### Choosing the pressure for NaMnPO4 (Pnma) to reach a set change in volume per atom

The target is a change in volume per atom of −5.1 % for NaMnPO4 (Pnma), to within 0.3 %. Runs with r2SCAN+rVV10 in the unnamed plane-wave code at different values of the pressure are used to locate it. The available settings for this search are 3, 6, 9 and 12 GPa, so the answer has to be taken from these alone.

The initial setting is 9 GPa, and it gives −7.5 %.

The first value is too low. A run at 6 GPa is needed to establish the direction, and it gives −5.3 %. Since this matches the target of −5.1 % within the tolerance, no further runs are needed.